Question: which of 8 crystals of space group P2/m has a formation energy of -0.634 eV/atom, within 0.020 eV/atom? The formation energy is calculated with r2SCAN+D3(BJ) in GPAW, one candidate at a time. Known mean atomic mass for each candidate:

```
candidate   mean atomic mass (u)
GaCuCl4                    45.84
Hf3TiS8                    69.98
TaMoSe2S2                  83.16
ZrPtAs2Cl2                 84.51
ZrSnS4                     56.36
TaPt2SnSe8                110.13
GaCuBr4                    75.48
GaCuI4                    106.81
```

In earlier data on crystals of space group P2/m, candidates whose mean atomic mass is higher mostly also have a formation energy that is higher. The next pick relies on this.

First candidate: Hf3TiS8, with -1.814 eV/atom. The result is below the target. TaPt2SnSe8 has a higher mean atomic mass (110.13 u) and is tried next. It gives -0.485 eV/atom. The last two results, joined by a straight line, point to a mean atomic mass of about 105.63 u. GaCuI4, at 106.81 u, is the closest left. It gives -0.561 eV/atom. Above the target. A lower mean atomic mass is needed, so ZrPtAs2Cl2 comes next, with 84.51 u. Its result is -0.623 eV/atom. This crystal meets the target. Done.